This section shows how the strain along [010] under uniaxial stress needed for a volume per atom of 9.437 Å³ in ZnSiO3 (C2/m) can be found by calculation. We accept a deviation of 0.006 Å³ and use PBEsol in Quantum ESPRESSO. The available settings are limited to -2.25, -1.5, -0.75 and 0 %, and the answer must be sought among these.

To begin with, we try 0 %, and the result is 9.476 Å³.

The current value is too high. From physics we expect the following: stretching a crystal usually gives it more volume. Following this, we continue with -0.75 % and obtain 9.434 Å³.

With this result the target is met within the tolerance. In total the search required two runs.

Interpolation between the runs places the exact value of 9.437 Å³ at about -0.696 %.